This workflow searches for the pressure that brings the minimum direct gap of BaSrZrHfO6 (Pmmm) to 3.506 eV (tolerance 0.005 eV). Each run is a PBEsol calculation in VASP 6.6.1. The workflow supports runs at the following settings only: 0, 2.5, 5, 7.5 and 10 GPa.

The search begins with a run at 0 GPa. The result is 3.424 eV. With the first run at the limit of the range giving too low a value, the remaining settings all lie on one side of it. Of these, 5 GPa is taken next. The result is 3.480 eV. A linear estimate from the last two results puts the target at roughly 7.3 GPa, so the next run is at 7.5 GPa. It gives 3.504 eV. The value of 3.504 eV at 7.5 GPa is within tolerance, so the search is complete after three runs.

For reference, the runs are tabulated below in the sequence in which they were made.

```
pressure (GPa)	minimum direct gap (eV)
0	3.424
5	3.480
7.5	3.504
```